# W3Mo5N8 (P-3m1): finding the biaxial strain in the (0001) plane that gives a chosen mean nearest-neighbour distance

We seek the biaxial strain in the (0001) plane at which the mean nearest-neighbour distance of W3Mo5N8 (P-3m1) comes to 2.1505 Å, within 0.0010 Å. Each run is a calculation with r2SCAN in VASP. Calculations can be run only at the settings -3, -2, -1 and 0 %.

Starting at 0 %, we obtain 2.1581 Å. The value so far is too high. It is known that stretching a crystal usually moves its atoms apart. The next setting is therefore -2 %, on the side this points to. It gives 2.1438 Å. By a linear estimate, the target lies at about -1.1 %. The closest setting we can use is -1 %, which gives 2.1507 Å. The tolerance is satisfied. The search therefore ends.